### How the density of states near the Fermi level of TaWSi2Ge2 (C2/m) depends on thickness of a film with (100) faces: status of the search

The aim of this search is the thickness of a film with (100) faces that brings the density of states near the Fermi level of TaWSi2Ge2 (C2/m) to 0.888 states/eV per atom within 0.020 states/eV per atom. All runs use PBE in GPAW. I can only run calculations at the following settings: 4.1, 8.2, 12.3 and 16.4 Å.

My first calculation was at 8.2 Å. The result is 0.685 states/eV per atom. The result lies below the target. To find out which way to go, I added a run at 12.3 Å, with a result of 0.561 states/eV per atom. The last step went the wrong way, so I went to 4.1 Å on the other side. It gives 0.877 states/eV per atom. That is close enough to the target of 0.888 states/eV per atom, and the search ends here.